### Matching a required density of states near the Fermi level within crystals of space group P4/mbm

The task is to identify which of 10 crystals of space group P4/mbm reaches a density of states near the Fermi level of 0.66 states/eV per atom within 0.01 states/eV per atom. Calculations with r2SCAN in VASP treat one candidate at a time. The mean nearest-neighbour distance of the candidates, as obtained in earlier calculations, is summarised in the following table.

```
candidate,mean nearest-neighbour distance (Å)
Sc2Au2Sn,2.83
Ta3Ga2,2.56
MgSc2Ga2,2.70
CsAsTe2,3.04
YB2C2,1.75
FeRe2B2,2.09
NaAsTe2,2.93
Sc2Al2Sn,2.72
RbAsTe2,3.01
KAsTe2,2.98
```

Earlier results for crystals of space group P4/mbm show that those with a larger mean nearest-neighbour distance mostly have a higher density of states near the Fermi level. This guides the choice of candidates.

The calculation for Sc2Al2Sn, taken first, yields 0.40 states/eV per atom. The result lies below the target. The search therefore moves to CsAsTe2, whose mean nearest-neighbour distance is larger at 3.04 Å, and obtains 0.65 states/eV per atom. This crystal matches the target 0.66 states/eV per atom, so the search stops here after two runs.